This section follows a search for the biaxial strain in the (001) plane that brings the band gap of Mg5Cd2O7 (I4/mmm) to 0.953 eV, with a tolerance of 0.020 eV, based on PBE runs in VASP. Runs are available at -3, -1.5, 0, +1.5 and +3 % and at no other settings, which means the setting in question can only be one of these.

Starting at 0 %, the calculation gives 1.194 eV. Being too high, this value calls for a second run to settle the direction, made at +1.5 % and giving 1.290 eV. From a straight line through the last two runs, the target should be reached at about -3.8 %. The next run is therefore made at -3 %, the nearest setting available, and gives 0.953 eV. This satisfies the tolerance, and the search is complete.